# Adjusting the strain along [100] under uniaxial stress to reach a target uniaxial stress in SiGeSn2O8 (Pmmm)

The task is to find the strain along [100] under uniaxial stress at which SiGeSn2O8 (Pmmm) has a uniaxial stress of -5.098 GPa, within 0.500 GPa. For this, calculations are made with MACE-MPA-0 in MACE 0.3.16. Runs are restricted to a fixed set of settings, namely -1.6, -0.8, +0.8 and +1.6 %.

The search is started at +0.8 %, where 2.326 GPa is obtained. The result obtained so far is too high. This can be corrected by using the fact that more stretching needs more tensile stress. On that basis -0.8 % is chosen, giving -2.427 GPa. A linear estimate from the last two runs puts the target at about -1.70 %. Since the nearest setting that can be used is -1.6 %, the next run is made there. It gives -4.972 GPa. The target is therefore met within the tolerance, and the search ends here after three runs.